Biaxial strain in the (001) plane as a control on the mean nearest-neighbour distance of Al3AsN2 (I-4m2)

We ask at which biaxial strain in the (001) plane the mean nearest-neighbour distance of Al3AsN2 (I-4m2) reaches 2.0234 Å, within 0.0004 Å, and answer this with PBEsol calculations in the unnamed code. It should be kept in mind that the calculations were restricted to -1.5, -0.75, 0, +0.75 and +1.5 %.

Starting at 0 %, the result is 2.0192 Å. The current value is too low, and the physics offers a clear guide here: stretching a crystal usually moves its atoms apart. Following this, the search turns to +1.5 %, where the value is 2.0233 Å. That result is close enough to the target, so no further runs are needed. In total the search took two runs.